Minimum optical phonon frequency among crystals of space group Cm that contain nitrogen

Among 13 crystals of space group Cm that contain nitrogen, one with a minimum optical phonon frequency of 83.55 cm⁻¹, within 3.00 cm⁻¹, was sought. Candidates were calculated one after another with PBE, using the unnamed plane-wave code.

Values of bulk modulus from earlier calculations were available for all candidates and are given below.

```
candidate  bulk modulus (GPa)
AlWMo2N4                  126
YGaIn2N4                  122
AlGa4InN6                 166
Al4As2PN                   85
Sc2AlInN4                 193
ScAlGa4N6                 167
YAlGa4N6                  160
In4As2PN                   61
AlGa5N6                   176
W2MoN3                    360
In5BN6                    139
GaAlN2                    183
YAlIn2N4                  128
```

Among crystals of space group Cm that contain nitrogen, a higher bulk modulus had mostly gone with a higher minimum optical phonon frequency in earlier results. The choice was guided by this.

For the first candidate, AlWMo2N4, the result was 101.63 cm⁻¹. To bring the value down, Al4As2PN was calculated next, its bulk modulus being 85 GPa and thus lower. The result was 76.71 cm⁻¹. From the last two results, a straight line gave a bulk modulus of about 96 GPa for the target. YGaIn2N4, at 122 GPa, was the nearest remaining crystal and gave 85.92 cm⁻¹. This was the crystal sought, and the search ended after three runs.